## Searching crystals that contain aluminium for a target formation energy

Using PBE in Quantum ESPRESSO, we calculate the formation energy of 11 crystals that contain aluminium one after another until one reaches -0.694 eV/atom within 0.100 eV/atom.

The table below lists the volume per atom of each candidate from earlier calculations.

| candidate | volume per atom (Å³) |
|---|---|
| Al2CoIr (P4/mmm) | 12.7 |
| Al2Au (antifluorite) | 18.5 |
| HfAlNi6 (P4/mmm) | 12.1 |
| Y3AlN4 (P-43m) | 16.2 |
| Al2CuIr (P4/mmm) | 13.5 |
| SrTiAl2O6 (P4/mmm) | 10.1 |
| Al2SiO5 (P-1) | 9.5 |
| Y2ScAlO6 (P4/mmm) | 11.6 |
| YSc2Al3N6 (C2/m) | 11.0 |
| AlGaCu2Te4 (I-4) | 28.3 |
| TiCrAlC (P-3m1) | 12.5 |

In earlier results for crystals that contain aluminium, the formation energy is mostly higher where the volume per atom is larger. This guides which candidate we examine next.

We start with Al2CuIr, whose formation energy comes out at -0.564 eV/atom.

Since the result is too high, the next candidate has a smaller volume per atom. For Al2CoIr (12.7 Å³), we obtain -0.746 eV/atom.

The result identifies this crystal as the one sought.